Which strain along [0001] under uniaxial stress yields the wanted mean nearest-neighbour distance in ZrSiC2 (P6_3mc)

At what strain along [0001] under uniaxial stress does the mean nearest-neighbour distance of ZrSiC2 (P6_3mc) reach 1.9716 Å, within 0.0009 Å? Calculations with r2SCAN in the unnamed plane-wave code answer this. The available settings are -2.25, -1.5, -0.75 and 0 %. No others can be computed.

A first calculation at 0 % gives 1.9737 Å.

Current value: too high. Because stretching a crystal usually moves its atoms apart, we move to −1.5 %. Result: 1.9647 Å.

The results at −1.5 % and 0 % bracket the target. Next is −0.75 %, which lies between them. It gives 1.9691 Å.

Result of the search: no setting fits. 1.9716 Å sits between the values for the neighbours −0.75 % and 0 %, and both are too far off. The nearer is 0 %, at 1.9737 Å. Joining the two results by a straight line gives about −0.34 %.